## Locating the pressure that yields a desired density for Ca2PI (R-3m)

At which pressure does the density of Ca2PI (R-3m) reach 3.789 g/cm³, within 0.050 g/cm³? We answer this with optB88-vdW calculations in CP2K. No setting other than 0, 2, 4 and 8 GPa can be sampled.

At 0 GPa, the initial calculation yields 3.328 g/cm³. 2 GPa is chosen next because the value is too low and pressure raises the density. This run gives 3.496 g/cm³.

From a straight line through the last two runs, the target lies near 5.5 GPa. Running at the nearest setting, 4 GPa, yields 3.643 g/cm³. The change was in the right direction but too small. Moving further, to 8 GPa, yields 3.895 g/cm³. Between the neighbouring settings 4 GPa and 8 GPa, the results enclose the target of 3.789 g/cm³ without either falling inside the tolerance. The best available value is 3.895 g/cm³, obtained with 8 GPa. Interpolating linearly, the target would be reached at about 6.3 GPa.

The table below summarizes every run in chronological order.

| pressure (GPa) | density (g/cm³) |
|---|---|
| 0 | 3.328 |
| 2 | 3.496 |
| 4 | 3.643 |
| 8 | 3.895 |